Search among crystals of space group R3m that contain nitrogen for a wanted effective hole mass

We searched 10 crystals of space group R3m that contain nitrogen for one with an effective hole mass of 0.54 mₑ, within 0.01 mₑ, calculating the effective hole mass of each candidate in turn with PBEsol in VASP.

The minimum direct gap of each candidate was already known from earlier calculations and is listed below.

```
candidate   minimum direct gap (eV)
YAl2InN4                      1.837
Y2Sc3In2N7                    1.343
ScB4N5                        2.045
AlPN2                         1.456
Y2Al2InN5                     1.251
GaBN2                         3.311
ScGaN2                        2.301
Ge2SiN4                       1.902
AlGa2In2N5                    0.473
Al2GaInN4                     1.005
```

The choice of the next candidate followed earlier results for crystals of space group R3m that contain nitrogen, in which a larger minimum direct gap was mostly accompanied by a larger effective hole mass.

The first candidate was Ge2SiN4, whose effective hole mass came out at 0.68 mₑ.

With the result too high, we chose Y2Al2InN5, whose minimum direct gap of 1.251 eV was smaller. Its calculation gave 0.63 mₑ.

The result was above the target, and we moved to a smaller minimum direct gap with Al2GaInN4 (1.005 eV), which gave 0.54 mₑ.

With this result close enough to 0.54 mₑ, the search among the crystals was complete.